At which strain along [100] under uniaxial stress does HfTi2C3 (C2/m) have a uniaxial stress of 4.5 GPa? A deviation of up to 0.8 GPa is accepted. The search uses PBE calculations run in GPAW. The set of accessible settings is limited to -2, -1, +1 and +2 %.

A first run at -1 % gives -4.0 GPa. Status: the value is too low. Known relation: more stretching needs more tensile stress. Next setting: +2 %. Result: 8.0 GPa. By a straight line through the last two points, the target lies near +1.1 %. +1 % is the nearest setting available. It yields 4.0 GPa. This matches the target of 4.5 GPa closely enough. The search ends.